I want to find the biaxial strain in the (0001) plane at which the density of BaTiO3 (R3m) reaches 5.63 g/cm³, within 0.02 g/cm³, using PBE calculations in VASP. For this, I am restricted to runs at -1.6, -0.8, 0, +0.8 and +1.6 %.

I started at 0 % and got 5.72 g/cm³. So far the result is too high. I know that stretching a crystal usually lowers its density, so the next setting to try was +0.8 %. It gave 5.64 g/cm³. This is within tolerance, so the search ends after two runs.